**Finding a target effective hole mass among crystals of four elements**

The aim is to find, among 12 crystals of four elements, one with an effective hole mass of 0.24 mₑ, within 0.06 mₑ. Candidates are calculated one by one with r2SCAN+rVV10 in VASP.

From earlier calculations, the minimum direct gap values are as follows.

```json
[
  {"candidate": "LiLuRhSb", "structure": "F-43m", "minimum direct gap (eV)": 1.1},
  {"candidate": "Li2MgSnS4", "structure": "Pc", "minimum direct gap (eV)": 3.0},
  {"candidate": "GeBi3SbS7", "structure": "P3m1", "minimum direct gap (eV)": 0.8},
  {"candidate": "H2C4SN", "structure": "P2_1/c", "minimum direct gap (eV)": 3.0},
  {"candidate": "K2TaNbO6", "structure": "C2", "minimum direct gap (eV)": 4.3},
  {"candidate": "BeCdSeS", "structure": "P3m1", "minimum direct gap (eV)": 1.5},
  {"candidate": "Bi3SbTe5Se", "structure": "Cm", "minimum direct gap (eV)": 0.5},
  {"candidate": "MgSnP2S6", "structure": "C2", "minimum direct gap (eV)": 2.5},
  {"candidate": "Zr2Sn2SeS7", "structure": "P3m1", "minimum direct gap (eV)": 1.4},
  {"candidate": "Zn3Bi2S2Cl8", "structure": "C2/m", "minimum direct gap (eV)": 3.1},
  {"candidate": "GeSb2Te3Se", "structure": "Pm", "minimum direct gap (eV)": 0.4},
  {"candidate": "WMoTe2S2", "structure": "P3m1", "minimum direct gap (eV)": 1.4}
]
```

For crystals of four elements, previous results link a larger minimum direct gap to a larger effective hole mass in most cases, which informs the next choice.

1. For BeCdSeS, the first candidate, the effective hole mass comes out as 0.44 mₑ.
2. This is too high, so the next candidate has a smaller minimum direct gap: LiLuRhSb, with 1.1 eV. It gives 0.24 mₑ.

The target value 0.24 mₑ is met by this crystal, and the search stops.